# Finding the shear strain between [001] and [010] for a target mean nearest-neighbour distance in HfTaNbN3 (Cm)

At which shear strain between [001] and [010] does the mean nearest-neighbour distance of HfTaNbN3 (Cm) reach 2.2069 Å, within 0.0006 Å? We answer this with PBE calculations in VASP 6.6.1. Settings available for runs: 0, +1.12, +2.25 and +3.38 %. Intermediate values are not covered.

At +1.12 %, the calculation gives 2.2033 Å.

This falls short of the target. A run at +2.25 % is needed to see which way to go, and it yields 2.1994 Å.

A straight line through the last two runs reaches the target at about +0.1 %. The nearest available setting is 0 %, which gives 2.2070 Å.

That is close enough to the target of 2.2069 Å, and no further runs are needed.

The runs discussed on this page are summarised in the table below, in the order they were made.

```
strain (%)  mean nearest-neighbour distance (Å)
1.12                                     2.2033
2.25                                     2.1994
0                                        2.2070
```